## Looking through crystals of two elements for a target effective electron mass

You wanted to know which of the 11 crystals of two elements has an effective electron mass of 0.364 mₑ, within 0.020 mₑ. Since the effective electron mass has to be calculated for one candidate at a time, I ran them one after another with PBEsol in ABINIT.

From earlier calculations, the minimum direct gap of each candidate is already known, as the table below shows.

| candidate | minimum direct gap (eV) |
|---|---|
| SiS2 (I-42d) | 3.02 |
| ZnS (zinc blende) | 2.07 |
| InF3 (ReO3 type) | 4.26 |
| CaSe (rock salt) | 2.85 |
| AlH3 (R-3c) | 2.47 |
| AgBr (rock salt) | 2.57 |
| Na2Te (antifluorite) | 2.01 |
| Li3N (P6_3/mmc) | 2.14 |
| KO (P6_3/mmc) | 2.24 |
| YF3 (ReO3 type) | 7.80 |
| ZrO2 (fluorite) | 3.77 |

Since earlier results for crystals of two elements show that a larger minimum direct gap mostly comes with a larger effective electron mass, I let this guide the choice.

1. To begin with I took Na2Te, which gave 0.208 mₑ.
2. That is too low, so next I took a crystal with a larger minimum direct gap: SiS2, whose minimum direct gap is 3.02 eV. It gave 0.499 mₑ.
3. From a straight line through the last two results I estimated a minimum direct gap of about 2.55 eV, and AgBr, at 2.57 eV, was the closest one still untried. Its result was 0.183 mₑ.
4. The last two results, joined by a straight line, point to a minimum direct gap of about 2.83 eV. Among the remaining crystals CaSe is closest, with 2.85 eV, and it gave 0.372 mₑ.

This is therefore the crystal the search was meant to find, reached after four runs.